The formation energy of 12 crystals of four elements is to be calculated with r2SCAN in VASP 6.6.1, one candidate at a time, until one meets −0.547 eV/atom within 0.100 eV/atom.

The candidates and their mean nearest-neighbour distances, known from earlier calculations, are listed below.

| candidate | mean nearest-neighbour distance (Å) |
|---|---|
| Al4Ir2Ru2Mo (P3m1) | 2.488 |
| HfTiTa2Si8 (Pm) | 2.515 |
| BaHf2PbO6 (P4/mmm) | 2.242 |
| Ba2WTeO8 (I-4) | 1.965 |
| Al3GaInAs5 (Pm) | 2.466 |
| Mg4SiSnO8 (P3m1) | 1.857 |
| Hf3Ti2TaN6 (C2/m) | 2.188 |
| GaBPN (Pmn2_1) | 1.772 |
| LaB2BrO4 (P-1) | 1.686 |
| In6Sb2P3N (P3m1) | 2.519 |
| HfTaNb2O8 (Pmmm) | 2.033 |
| HgSnTeSe (Ima2) | 2.846 |

For crystals of four elements, earlier results indicate that the formation energy is mostly higher where the mean nearest-neighbour distance is larger, and the search made use of this.

1. Starting with BaHf2PbO6, the calculated formation energy is −3.290 eV/atom.
2. To raise the result, we choose a crystal with a larger mean nearest-neighbour distance, HgSnTeSe at 2.846 Å, which gives −0.125 eV/atom.
3. With the result too high, the search moves to In6Sb2P3N, whose mean nearest-neighbour distance of 2.519 Å is smaller, and obtains −0.108 eV/atom.
4. The result for In6Sb2P3N moved away from the target, against the rule of thumb, so the mean nearest-neighbour distance is not all that counts. The search continues. With the result too high, the search moves to Al3GaInAs5, whose mean nearest-neighbour distance of 2.466 Å is smaller, and obtains −0.533 eV/atom.

The search thus ends with this crystal as the one that was sought.